There are 12 crystals that contain titanium to choose from. We want one whose Debye temperature is 471 K, to within 9 K. The Debye temperature is calculated for each candidate in turn, with SevenNet at the SevenNet-0 level.

We already have volumes per atom for all candidates from earlier calculations. They are listed below.

```
candidate,structure,volume per atom (Å³)
TiNb3O8,Cmmm,11.90
ZrTiCN,P4/mmm,11.51
TiNb2Co8Mo,P3m1,12.49
TiSiO4,P2_1,18.67
TiSn3Te8,R-3m,33.57
Sr2TiPbO6,P4/mmm,13.96
Hf2TiCN2,P3m1,11.25
HfTiSiGeO8,I-4m2,10.98
TiSiO4,Fmmm,21.55
HfTiO,P2/c,13.57
TiTaVN3,P-6,10.77
HfTi2VO8,Cm,12.89
```

In earlier results for crystals that contain titanium, candidates whose volume per atom is larger mostly have a Debye temperature that is lower. We rely on this when choosing. For TiSiO4 (P2_1), the first candidate, we get 398 K. Too low. We move to a smaller volume per atom and try Sr2TiPbO6 (13.96 Å³). The result is 475 K. This is the crystal the search was after. It took two runs to find it.